Setting the band gap of Rb2S (antifluorite) by pressure

Task: find the pressure at which the band gap of Rb2S (antifluorite) reaches 2.627 eV, within 0.010 eV. Calculations use r2SCAN in GPAW 26.7.0. Results can be obtained only for 0, 1, 2 and 3 GPa.

First run, at 0 GPa: 2.370 eV. Run one was made at an extreme setting and came out too low. That leaves settings on one side only. 2 GPa is next, with a result of 2.560 eV.

By a straight line through the last two results, the target lies at about 2.7 GPa. Closest setting: 3 GPa. It gives 2.634 eV. The result is close enough to 2.627 eV. The search ends here, after three runs.